Using rev-vdW-DF2 in VASP, we calculate the density of Sn4AsClF4 (Cm) at several settings of the pressure, looking for the one that gives 6.14 g/cm³ within 0.05 g/cm³. Runs are available at 0, 1.5, 3, 4.5 and 6 GPa and at no other settings.

To begin, we try 0 GPa. The result is 5.18 g/cm³. The value so far is too low. We know that pressure raises the density, so the next setting to try is 3 GPa. It gives 5.77 g/cm³. Drawing a straight line through the last two results, we expect the target near 4.9 GPa. We run at 4.5 GPa, the closest setting we can use, and get 5.97 g/cm³. The straight line through our last two points crosses the target near 5.8 GPa. Running at 6 GPa, the closest setting, gives 6.13 g/cm³. This result is close enough to the target, so the search stops after four runs.

The runs described so far are summarised below, in the order in which they were done.

| pressure (GPa) | density (g/cm³) |
|---|---|
| 0 | 5.18 |
| 3 | 5.77 |
| 4.5 | 5.97 |
| 6 | 6.13 |